This work finds, by PBE calculations with Quantum ESPRESSO, the thickness of a film with (100) faces for which the density of states near the Fermi level of Ti2N (rutile) equals 1.19 states/eV per atom to within 0.03 states/eV per atom. We considered exclusively the values 5, 7.4, 9.9 and 12.4 Å.

A first calculation at 5 Å returns 1.53 states/eV per atom.

Here the first setting, taken from one end of the range, gave too high a result. Consequently, the search moves to 7.4 Å, which gives 1.20 states/eV per atom. Agreement with the target of 1.19 states/eV per atom is within the tolerance, which concludes the search after two runs.